**Tuning the lattice parameter b of HfTiO4 (Cm) by share of O replaced by N**

HfTiO4 (Cm): which share of O replaced by N gives a lattice parameter b of 3.8824 Å, to within 0.0004 Å? Calculations with PET-OMat-S in UPET should answer this. Calculations are limited to the settings 0, 4.17, 6.25 and 12.5 %.

Run 1, at 6.25 %, gives 3.8866 Å. The value is too high, but a single run gives no direction. Tried 0 % next and got 3.8908 Å. The last two runs, joined by a straight line, meet the target at roughly 12.5 %. Using 12.5 %, the nearest available, gives 3.8826 Å. This is close enough to 3.8824 Å, so the search ends here, after three runs.

All runs described above are listed below in the order in which they were made.

```
share replaced (%)   b (Å)
6.25                3.8866
0                   3.8908
12.5                3.8826
```